Here the task is to pick, out of 14 films that contain indium, one whose surface energy is 1.071 J/m², within 0.040 J/m². Each candidate is run separately with MACE-MPA-0 in MACE. The table below lists the mean nearest-neighbour distance of each candidate, as known from earlier calculations.

\begin{tabular}{lrrr}
\hline
candidate & crystal structure & film & mean nearest-neighbour distance (Å) \\
\hline
AlIn2Cu3O6(100) & C2/m & 21.1 Å & 1.9069 \\
InNiAuSn(11-20) & P3m1 & 6.3 Å & 2.6059 \\
Al3In2P5(11-20) & R3m & 4.0 Å & 2.3687 \\
In2CO(11-20) & R3m & 3.7 Å & 2.0915 \\
In2AsP(11-20) & R3m & 8.5 Å & 2.5814 \\
LiInO2(11-20) & R-3m & 9.5 Å & 2.0795 \\
InN(001) & rock salt & 11.8 Å & 2.3388 \\
GaInSbAs(11-20) & P3m1 & 4.4 Å & 2.5366 \\
InCuO2(11-20) & R-3m & 6.6 Å & 1.9228 \\
AlInSbN(11-20) & P3m1 & 5.9 Å & 2.1199 \\
In3AsP2(100) & I-4m2 & 8.5 Å & 2.5594 \\
In5BiSb4(100) & Imm2 & 9.3 Å & 2.8520 \\
CaAlInO4(11-20) & R3m & 6.8 Å & 1.9725 \\
InAs(110) & zinc blende & 6.6 Å & 2.6454 \\
\hline
\end{tabular}

Going by earlier results for films that contain indium, those with a larger mean nearest-neighbour distance mostly have a lower surface energy. This guides which one to try.

First up is AlInSbN(11-20), which gives 0.370 J/m². To bring the value up, AlIn2Cu3O6(100) is next, as its mean nearest-neighbour distance is smaller (1.9069 Å). The result is 1.585 J/m². A straight line through the last two results puts the target at a mean nearest-neighbour distance of about 1.9970 Å. Of those left, CaAlInO4(11-20) comes nearest (1.9725 Å), and it gives 0.628 J/m². The last two results, joined by a straight line, reach the target at a mean nearest-neighbour distance of about 1.9421 Å. So next is InCuO2(11-20), with 1.9228 Å, giving 0.814 J/m². So the search ends without a match. Going by the results so far and the rule that guided the search, the crystal we want should have a mean nearest-neighbour distance between 1.9069 Å and 1.9228 Å, but none of the untried candidates lies in that window. The closest I got was InCuO2(11-20), at 0.814 J/m².